Finding which of the 9 crystals that contain magnesium has a bulk modulus of 107 GPa, within 3 GPa, meant calculating the candidates one after the other, which I did with rigid-ion Morse in LAMMPS. Earlier calculations give the volume per atom for every candidate, and I have collected these in the following table.

```
candidate   structure  volume per atom (Å³)
MgZnSn4O10       Amm2                12.933
SrMgO2           R-3m                12.952
MgCoO2           P3m1                12.023
MgCo2O3          Imm2                12.049
MgNiO2           C2/m                 9.356
MgZnSn2O6      Pmc2_1                11.019
Mg4Zn3O7         C2/m                 9.322
MgCo3O4          Amm2                12.531
Mg2Ge3O8         C2/m                10.553
```

In earlier results for crystals that contain magnesium, the ones with a larger volume per atom mostly have a lower bulk modulus, so I picked candidates with that in mind. The first candidate was Mg2Ge3O8, with a bulk modulus of 160 GPa. That is too high, so next I took a crystal with a larger volume per atom: SrMgO2, whose volume per atom is 12.952 Å³. It gave 106 GPa. This is therefore the crystal the search was meant to find, reached after two runs.